This memo describes a search among 11 crystals that contain calcium for one with a Young's modulus of 178.35 GPa, within 6.00 GPa. Candidates are calculated one by one with SevenNet-0 in SevenNet 0.13.0. The candidates and their formation energy, as obtained in earlier calculations, are listed in the table below.

```
candidate            formation energy (eV/atom)
CaMg2CdTe4 (Cm)                          −0.917
Ca6ZrO8 (Fm-3m)                          −3.074
K2CaH4 (I4/mmm)                          −0.346
CaZn2CdO4 (Pm)                           −1.696
CaMgCdO3 (C2/m)                          −2.166
Ca2TiRuO6 (Fm-3m)                        −2.424
Ca2PbCl6 (P-3m1)                         −2.040
BaCaSn2O6 (P4/mmm)                       −2.169
Ca3ZnS4 (Pm-3m)                          −1.676
Ca2Eu2As2O (I4/mmm)                      −1.760
CaCuAuSn2 (P1)                           −0.415
```

Among crystals that contain calcium, a higher formation energy has in earlier results mostly gone with a lower Young's modulus. The choice of candidates is guided accordingly. The search begins with K2CaH4. Its Young's modulus is calculated as 33.04 GPa. To raise the result, the next crystal has a lower formation energy: Ca2TiRuO6, at −2.424 eV/atom. Its calculation gives 179.23 GPa. This is the crystal that was sought, and the search ends.